At which thickness of a hydrogen-capped film with (110) faces does the electron affinity of SnC (zinc blende) come to 2.766 eV? We accept results within 0.040 eV. The calculations use PBEsol in Quantum ESPRESSO 7.5. The runs are limited to 3.6, 5.3, 7.1 and 8.9 Å.

At 7.1 Å, the first run gives 2.468 eV. This is too low. One run does not show which way to go. So we make a second run at 3.6 Å. It gives 2.046 eV. The last change made the result worse. So we go to the other side, to 8.9 Å. This gives 2.770 eV. That is close enough to the target of 2.766 eV. The search stops here.